For Cr3Si (Pm-3n), the pressure is changed until the mean nearest-neighbour distance comes to 2.314 Å, within 0.002 Å. Method: PBE. Program: Quantum ESPRESSO. Runs are available only at 0, 4, 8 and 16 GPa.

Run 1 at 0 GPa gives 2.326 Å.
The value is too high, and pressure usually brings the atoms closer together. So 8 GPa comes next. It gives 2.302 Å.
A straight line through the last two runs reaches the target at about 4.0 GPa. The nearest setting available is 4 GPa. It gives 2.314 Å.
That is close enough to 2.314 Å. Search done after three runs.